Tuning the lattice parameter c of YAl3N4 (Cm) by share of N replaced by P

For YAl3N4 (Cm), the share of N replaced by P is sought at which the lattice parameter c equals 6.1332 Å within a tolerance of 0.0600 Å. The lattice parameter c is calculated with PBEsol using VASP 6.6.1. Calculations are available only at 0, 25, 50, 75 and 100 %.

The first run, at 25 %, gives 5.8029 Å.

The value is lower than the target. To establish which way to proceed, a second calculation is performed at 0 %, which yields 5.7340 Å.

As the last step increased the deviation from the target, the direction is reversed. The calculation at 75 % yields 6.6656 Å.

The target lies between the results at 25 % and 75 %, so the next run is made at 50 %, between the two. It gives 6.0988 Å.

With this result inside the tolerance, the search is complete after four runs.

By interpolation between the runs, the exact target of 6.1332 Å would correspond to about 51.5 %.